**Search for the share of Al replaced by Sc that gives GaAl3N4 (Pm) a target lattice parameter c**

The share of Al replaced by Sc is to be found at which GaAl3N4 (Pm) has a lattice parameter c of 6.3319 Å, within 0.0500 Å. Calculations are done with PBE in VASP 6.6.1. Calculations are possible at 0, 33.3, 66.7 and 100 % and at no other setting.

A first run at 33.3 % gives 5.6977 Å. The result falls short of the target. To learn the direction, a second run is made at 66.7 %. It gives 5.9297 Å. The direction was right, the step too short. The next run, at 100 %, gives 6.3633 Å. The target is reached within the tolerance, and the search is stopped. By interpolation, the exact target of 6.3319 Å corresponds to about 97.6 %.